At what strain along [1-100] under uniaxial stress is the mean nearest-neighbour distance of Si (P6_3/mmc) equal to 2.3802 Å, within 0.0009 Å? We settle this with PBE calculations in SIESTA. Calculations can be done at -1.2, 0, +1.2 and +2.4 % and at no other settings.

Our first calculation is at −1.2 %, and it gives 2.3600 Å. The current value is too low. From physics, stretching a crystal usually moves its atoms apart, so the search moves on to 0 %. The result is 2.3734 Å.

Still short of the target, so we push on to +1.2 %, which gives 2.3775 Å. A linear estimate from the last two points puts the target near +2.0 %, so we run at +2.4 %, the closest setting, and get 2.3818 Å. Neither +1.2 % nor +2.4 % gives a result within the tolerance, although the target of 2.3802 Å lies between them. Of the two, +2.4 % comes closest with 2.3818 Å. Drawing a straight line between the two results, we would reach the target at about +2.0 %.